The question is which of 14 crystals of space group P2/m has a bulk modulus of 53.8 GPa, within 9.0 GPa. The bulk modulus is calculated for one candidate at a time with MACE-MPA-0 in MACE. The volume per atom of each candidate is known from earlier calculations and is listed in the following table.

| candidate | volume per atom (Å³) |
|---|---|
| ZrNb3 | 19.389 |
| InCu7O4 | 14.244 |
| TiNb3 | 17.964 |
| MnCoSb4 | 21.247 |
| Fe3WSb4 | 18.664 |
| Zr2Ti2Al3Ga | 17.633 |
| Co5Si3Ge2 | 11.088 |
| Pb6SeS5 | 27.754 |
| NiPtRu2 | 13.716 |
| Co3NiTe4 | 18.004 |
| Al5Hg | 17.825 |
| Ru5Si2Ge | 13.445 |
| Hf2TiWN4 | 10.764 |
| HfNb3 | 19.199 |

For crystals of space group P2/m, previous calculations indicate that the bulk modulus is mostly lower where the volume per atom is larger. The candidates are selected on this basis.

Starting with Co3NiTe4, one obtains 88.5 GPa.

Too high a result calls for a larger volume per atom. The candidate ZrNb3, at 19.389 Å³, gives 135.8 GPa.

The result for ZrNb3 moved away from the target, contrary to the rule of thumb, so the volume per atom alone does not determine the outcome. The search continues. Since the value is too high, the search moves to a larger volume per atom and takes MnCoSb4 (21.247 Å³), which yields 56.9 GPa.

This is the crystal that was looked for, and the search stops here.